# The effective hole mass across sheets that contain selenium: locating a target value

Which of 10 sheets that contain selenium has an effective hole mass of 0.433 mₑ (tolerance 0.100 mₑ)? Candidates are evaluated sequentially with LDA in GPAW 26.7.0. Crystal structures were relaxed beforehand with r2SCAN+D3(BJ). The band gap of the candidates, known from previous calculations, is listed below.

| candidate | form | band gap (eV) |
|---|---|---|
| ZrHf4Se10 | single layer | 0.435 |
| Zr2Se3S | single layer | 0.399 |
| HfSe2 | 2 layers | 0.395 |
| Hf3SeS5 | single layer | 0.971 |
| Ga4TeSeS2 | single layer | 1.278 |
| Ga4Se3S | 2 layers | 1.514 |
| Ga2SeS | 3 layers | 1.335 |
| HfPtSe2S2 | single layer | 0.487 |
| BiSb5Te7Se2 | single layer | 0.622 |
| GaInSe2 | single layer | 1.436 |

Among sheets that contain selenium, previous calculations indicate that those with a larger band gap mostly have a larger effective hole mass, which is used to select the next candidate.

1. Starting with Ga4Se3S, the effective hole mass is 2.504 mₑ.
2. Since the result is too high, the next candidate has a smaller band gap. BiSb5Te7Se2, with 0.622 eV, gives 0.383 mₑ.

As this result lies within tolerance of the target value, this crystal is the one sought.